**Determination of the pressure that gave CaO (rock salt) the wanted lattice parameter a**

The task was to find the pressure at which the lattice parameter a of CaO (rock salt) reached 4.712 Å, within 0.008 Å. This was determined with r2SCAN calculations in VASP. The available runs covered 0, 4, 8 and 16 GPa, and nothing in between or beyond.

At 16 GPa, the initial run yielded 4.638 Å.

The last result was too low. The next setting, 4 GPa, was chosen on the side indicated by the fact that pressure usually shortens the lattice parameters. It gave 4.758 Å.

A straight line through the last two runs reached the target at about 8.6 GPa. The nearest available setting was 8 GPa, which gave 4.713 Å.

This satisfied the target value, 4.712 Å, within the tolerance. The search was stopped after three runs.